Calculations with TPSS in VASP are used to find which of 15 crystals that contain aluminium has a band gap of 3.49 eV, within 0.20 eV. They are made for one candidate at a time. The geometry of each crystal comes from an earlier relaxation with PBEsol, which is a different method from the one used here.

Before any calculation, we have the mean atomic mass of each candidate, as listed below.

<table>
<tr><th>candidate</th><th>mean atomic mass (u)</th></tr>
<tr><td>MnAl5Co2PtIr (Pm)</td><td>69.50</td></tr>
<tr><td>ScAl3O6 (R3)</td><td>22.19</td></tr>
<tr><td>YAlPb (Cmcm)</td><td>107.70</td></tr>
<tr><td>AlGa2InO6 (Cm)</td><td>37.72</td></tr>
<tr><td>AlGa2In2Sb5 (R3m)</td><td>100.49</td></tr>
<tr><td>AlGa2InAs4 (I-42m)</td><td>72.62</td></tr>
<tr><td>AlHO2 (Pmn2_1)</td><td>15.00</td></tr>
<tr><td>AlGa2InSe6 (Cm)</td><td>75.51</td></tr>
<tr><td>Al3AsP2 (P3m1)</td><td>36.30</td></tr>
<tr><td>MgZrAl4N6 (Cm)</td><td>25.62</td></tr>
<tr><td>Ga3AlAs4 (P3m1)</td><td>66.98</td></tr>
<tr><td>GaAlP2 (P3m1)</td><td>39.66</td></tr>
<tr><td>Al3BAs4 (R3m)</td><td>48.93</td></tr>
<tr><td>LaLuAl2O6 (I-42m)</td><td>46.38</td></tr>
<tr><td>Al3GaIn2P6 (P31m)</td><td>47.18</td></tr>
</table>

In earlier results for crystals that contain aluminium, the crystals whose mean atomic mass is higher mostly have a band gap that is smaller. This trend guides the choice.

For Al3AsP2, the first candidate, the calculation gives a band gap of 1.40 eV. This is too low, so the next candidate should have a lower mean atomic mass: AlHO2, with a mean atomic mass of 15.00 u. It gives 6.24 eV. A straight line through the last two points meets the target at a mean atomic mass of about 27.10 u. The nearest candidate left, MgZrAl4N6 with 25.62 u, gives 3.41 eV. This crystal satisfies the search, which ends here after three runs.